The electron affinity of InSe (single layer) should reach 4.609 eV within 0.020 eV. The biaxial strain in its plane is varied to find the point. Method: PBE+D3(BJ)+SOC, program: VASP. Structures come from an earlier relaxation with PBE. The choice is limited to -1.5, -0.75, 0, +0.75 and +1.5 %. Runs at other settings are not possible.

The search starts at 0 %, which gives 4.557 eV. Below target. With one point the trend is unknown, so +0.75 % is tried next. Result: 4.645 eV. 0 % and +0.75 % are adjacent settings. Their results bracket the target of 4.609 eV. Neither lies within the tolerance. The nearer one is +0.75 %, giving 4.645 eV. The target would be reached at about +0.44 % on a straight line between them.